For Si2N2O (Cmc2_1), we search for the biaxial strain in the (001) plane that gives a mean nearest-neighbour distance of 1.6735 Å within 0.0008 Å. The calculations use LDA in the unnamed code. Only the settings 0, +1, +2 and +3 % are open to calculation.

A first calculation at 0 % gives 1.6575 Å. The value so far is too low. Since stretching a crystal usually moves its atoms apart, the next run moves to +2 %, which gives 1.6674 Å. A straight line through the last two runs reaches the target at about +3.2 %. The nearest available setting is +3 %, and it gives 1.6734 Å. With this value inside the tolerance, no further run is needed.

For reference, the table below collects every run from the preceding paragraphs in chronological order.

| strain (%) | mean nearest-neighbour distance (Å) |
|---|---|
| 0 | 1.6575 |
| 2 | 1.6674 |
| 3 | 1.6734 |